The target is a mean nearest-neighbour distance of 2.479 Å for MnFeCoNi (P2/m), within 0.002 Å, and the setting to be found is the biaxial strain in the (001) plane. All runs use MACE-MPA-0 in MACE 0.3.16. Runs are possible at -2.25, -1.5, -0.75 and 0 % and at no other setting.

At 0 %, the first calculation gives 2.505 Å.
So far the result is too high. It is known that stretching a crystal usually moves its atoms apart, and this points to -0.75 % as the next setting. That run gives 2.497 Å.
From the last two runs, a linear estimate places the target near -2.44 %. The run at -2.25 %, the nearest available setting, gives 2.459 Å.
A linear estimate from the last two runs puts the target at about -1.46 %. We run the nearest available setting, -1.5 %, and get 2.478 Å.
This is within the tolerance, so the search ends here after four runs.